## Tuning the maximum zone-centre phonon frequency without LO shift of ZnS (P6_3mc) by biaxial strain in the (0001) plane

This memo reports a search for the biaxial strain in the (0001) plane at which ZnS (P6_3mc) has a maximum zone-centre phonon frequency without LO shift of 327.87 cm⁻¹, to within 0.60 cm⁻¹. All runs use PBE in VASP. Runs are available only at -1.6, -0.8, 0, +0.8 and +1.6 %.

Starting at 0 % yields 324.78 cm⁻¹. Too low. With only one point the direction is unclear, so -0.8 % was tried next, giving 328.18 cm⁻¹. That is within tolerance of the target, so the search stops here.